### Picking a crystal by its maximum zone-centre phonon frequency without LO shift from crystals of space group Pm

The question is which of 15 crystals of space group Pm has a maximum zone-centre phonon frequency without LO shift of 252.40 cm⁻¹, to within 30.00 cm⁻¹. To answer it, we calculate the maximum zone-centre phonon frequency without LO shift candidate by candidate, using PET-MAD-S 1.6 in UPET. Earlier calculations give us the volume per atom of every candidate, listed here:

```
candidate    volume per atom (Å³)
Zn2Pb4Te5Se                  33.6
Ga2Tl2SeS3                   24.2
Zr2SbAs3S12                  28.7
ScAlGa2N4                    11.9
TiNb5W2C4                    13.5
Nb3Ga3N8                     13.9
Hg8Te3Se3S2                  30.9
Pt4SiGe3                     16.1
Ta2W2Si5Ge3                  14.5
Si5GeSnC5                    12.7
ZrSi3Ge4                     19.4
Zr3TiPt4Si4                  16.0
Ga5In3C6                     14.5
Si2Pb3C3                     21.7
Al2Ga4SbN5                   13.3
```

For crystals of space group Pm, a larger volume per atom mostly goes with a lower maximum zone-centre phonon frequency without LO shift, as earlier results show. That helps us decide which candidate to try.

We start with TiNb5W2C4. Its maximum zone-centre phonon frequency without LO shift comes out as 647.82 cm⁻¹. Too high. So we look for a larger volume per atom and choose Si2Pb3C3, at 21.7 Å³. Its result is 1829.80 cm⁻¹. Here the rule of thumb fails, since Si2Pb3C3 gives a value further from the target. The volume per atom is not all that matters, so we keep searching. Since the result is too high, the next candidate should have a larger volume per atom. We take Zn2Pb4Te5Se (33.6 Å³) and get 215.59 cm⁻¹. With a straight line through the last two results, the target should be at a volume per atom of about 33.3 Å³. Nearest to that among the rest is Hg8Te3Se3S2, at 30.9 Å³, which gives 235.30 cm⁻¹. Hg8Te3Se3S2 meets the target with 235.30 cm⁻¹, after four runs.